# Which pressure brings the lattice parameter c of InCu2 (P6_3/mmc) to its target value

For InCu2 (P6_3/mmc) we set out to find the pressure at which its lattice parameter c reaches 5.22 Å, within 0.01 Å, by calculation with PBEsol in GPAW. The calculations could only be carried out at 0, 2.5, 5 and 7.5 GPa, so the answer has to be read from these settings.

Our starting point was 0 GPa, where the calculation gave 5.26 Å. Since pressure usually shortens the lattice parameters, and the value found so far was too high, the search shifted to 2.5 GPa, where the result was 5.22 Å. Since this is within the tolerance, the search was complete.